Among 11 crystals that contain hafnium, one is sought whose minimum direct gap equals 4.120 eV, to within 0.100 eV. Candidates are calculated one after another with PBE, using CP2K 2026.2. The table below lists the formation energy of every candidate, taken from earlier calculations.

```
candidate   structure  formation energy (eV/atom)
Mg2HfTiO6       Fm-3m                      -2.600
HfTiGe2O6        Pmm2                      -2.278
ZrHf4O10         C2/m                      -3.505
HfSi4C5         I-4m2                      -0.152
Zr3HfO8          Pmm2                      -3.445
HfSiSnO6           P2                      -2.374
Mg4HfN4         P-43m                      -0.676
KHf2AlS5O        Amm2                      -1.545
ZrHf2Pb3O9      P-3m1                      -2.518
Hf3TiSe8         Pmm2                      -1.186
Hf2TiPb3O9     P4/mmm                      -2.496
```

Among crystals that contain hafnium, previous calculations indicate that a higher formation energy generally accompanies a smaller minimum direct gap. The search is directed accordingly.

The first calculation concerns HfSi4C5 and yields a minimum direct gap of 0.758 eV.

Since the value falls short of the target, the search turns to a crystal with a lower formation energy, namely Zr3HfO8 (-3.445 eV/atom). The result is 4.181 eV.

The value lies within the tolerance of the target, and the crystal sought has been identified after two runs.